## Finding the share of S replaced by Te at which Cd2SeS (R3m) reaches a target lattice parameter c

Goal: find the share of S replaced by Te that gives Cd2SeS (R3m) a lattice parameter c of 21.356 Å, to within 0.060 Å. Method: PBEsol in VASP. Only 0, 25, 50, 75 and 100 % can be used as settings.

The search begins at 100 %, where the value is 21.804 Å. The first run used the setting at one end of the range, and its value came out too high. Only settings on one side remain, so 75 % is next. It gives 21.501 Å. Not far enough yet. The next run goes on to 50 %. It gives 21.214 Å. No setting meets the target. 50 % and 75 % are neighbours, and 21.356 Å lies between their results. Neither result is within the tolerance. The closest is 50 %, with 21.214 Å. A straight line between the two results reaches 21.356 Å at about 62 %.